### Identifying a crystal with a specified shear modulus among crystals with the cubic perovskite structure

Among 11 crystals with the cubic perovskite structure, we searched for one with a shear modulus of 90 GPa to within 4 GPa. Each candidate was calculated in turn with PBEsol as implemented in VASP 6.6.1. The formation energy of each candidate is known from earlier calculations and is listed below.

```
candidate,formation energy (eV/atom)
SrHfS3,-1.73
LaAlO3,-3.45
CsMnF3,-2.53
KPbBr3,-1.28
SrHfO3,-3.47
KGeI3,-0.93
SrHfSe3,-1.42
AgWO3,-1.49
CsHgF3,-2.00
CsMnH3,0.12
MgTiO3,-2.63
```

The search is guided by a trend seen in earlier results for crystals with the cubic perovskite structure. In these, a higher formation energy is mostly accompanied by a lower shear modulus. For the first candidate, CsHgF3, the shear modulus came out as 18 GPa. The last result fell short of the target. We therefore moved to a lower formation energy and calculated SrHfO3 (-3.47 eV/atom), obtaining 105 GPa. A linear estimate based on the last two results points to a formation energy of about -3.22 eV/atom. The next candidate was therefore LaAlO3, at -3.45 eV/atom, which gave 141 GPa. The result for LaAlO3 moved away from the target, against the rule of thumb. So the formation energy is not all that counts. With the result above the target, we turned to CsMnF3, whose formation energy of -2.53 eV/atom is higher. It yielded 31 GPa. From the last two results, a linear estimate puts the target at a formation energy of roughly -3.02 eV/atom. Among those left, MgTiO3 is nearest with -2.63 eV/atom. It yielded 92 GPa. The search ended with MgTiO3, which gave 92 GPa and met the target of 90 GPa.